# Search among point defects in crystals that contain phosphorus by change in volume per atom

Calculations with PBE in the unnamed plane-wave code are made, candidate by candidate, to find which of 10 point defects in crystals that contain phosphorus reaches a change in volume per atom of −2.6 % within 0.1 %. Listed below is the distance to the site's neighbours of every candidate, as known from earlier calculations.

\begin{tabular}{lrrr}
\hline
candidate & crystal structure & defect & mean distance to neighbours (Å) \\
\hline
Ca2Be4As3P & Cm & Se-doped, cell of 50 atoms & 2.421 \\
AlGaIn2P4 & P3m1 & Si-doped, cell of 32 atoms & 2.370 \\
Ga5InP6 & Cm & N-doped, cell of 24 atoms & 2.141 \\
Li4Zn4AsP3 & P-43m & Sn-doped, cell of 48 atoms & 2.630 \\
Ga2In3P5 & R3m & Mg-doped, cell of 30 atoms & 2.507 \\
AlGa3Sb2P2 & Cm & Te-doped, cell of 32 atoms & 2.741 \\
Ga6SbAs3PN & Cm & Ge-doped, cell of 48 atoms & 2.416 \\
AlGa2In3P6 & Cm & C-doped, cell of 36 atoms & 2.173 \\
SrFe2P4O14 & P-1 & Mn-doped, cell of 42 atoms & 2.062 \\
Al2AsP & P-4m2 & Zn-doped, cell of 32 atoms & 2.408 \\
\hline
\end{tabular}

Earlier results for point defects in crystals that contain phosphorus show that those with a larger distance to the site's neighbours mostly have a larger change in volume per atom. For point defects in crystals that contain phosphorus, this is used to guide the choice.

Calculation of the first candidate, N-doped Ga5InP6, yields −4.1 %.

As the last value lies below the target, Si-doped AlGaIn2P4, with a larger distance to the site's neighbours of 2.370 Å, follows. It yields −0.3 %.

The last two results, joined by a straight line, point to a distance to the site's neighbours of about 2.231 Å. The candidate C-doped AlGa2In3P6, with 2.173 Å, lies closest and gives −2.6 %.

This result is close enough to −2.6 %, and the crystal is taken as the one sought. In total, three runs were made.